The task is to find the pressure that brings the mean nearest-neighbour distance of SrRuO3 (cubic perovskite) to 2.1230 Å, within 0.0020 Å, with MACE-MPA-0 calculations in MACE 0.3.16. No settings other than 0, 2.5, 5, 7.5 and 10 GPa were accessible to the calculations.

The first run, at 0 GPa, gives 2.1555 Å. The result is too high, and because pressure usually brings the atoms closer together, the search moves to 5 GPa, where the value is 2.1359 Å. By a linear estimate from the last two runs, the target lies at about 8.3 GPa. The nearest setting, 7.5 GPa, yields 2.1269 Å. The target lies further on, and the run at 10 GPa yields 2.1185 Å. Between the neighbouring settings 7.5 GPa and 10 GPa the value passes through the target of 2.1230 Å, but neither result is within the tolerance. Of the two, 7.5 GPa comes closest, with 2.1269 Å. Interpolating linearly, the target would be reached near 8.7 GPa.